Problem: among 8 crystals that contain tin, find one with a minimum direct gap within 0.070 eV of 1.269 eV. Method: LDA, in ABINIT, calculating one candidate after another. The table below lists the mean nearest-neighbour distance for each candidate, taken from earlier calculations.

```
candidate,mean nearest-neighbour distance (Å)
Si2GeSnO8 (Cmmm),1.805
HfSnO4 (Cmmm),2.051
CaSnO3 (Amm2),2.051
SnSiO4 (F-43m),1.647
Si3SnO8 (R3m),1.617
SnSeS (P3m1),2.620
CaSnO3 (cubic perovskite),2.156
SnS2 (P6_3mc),2.560
```

For crystals that contain tin, earlier results suggest that the minimum direct gap tends to be smaller when the mean nearest-neighbour distance is larger. We let this guide the search.

Our first choice is SnSeS, which gives 1.023 eV. We are below the target, so we move to CaSnO3 (cubic perovskite), with a smaller mean nearest-neighbour distance of 2.156 Å. Its result is 3.018 eV. From a straight line through the last two results we estimate a mean nearest-neighbour distance of 2.563 Å. The nearest candidate left is SnS2, with 2.560 Å, giving 1.233 eV. Since this crystal meets the target, the search is finished after three runs.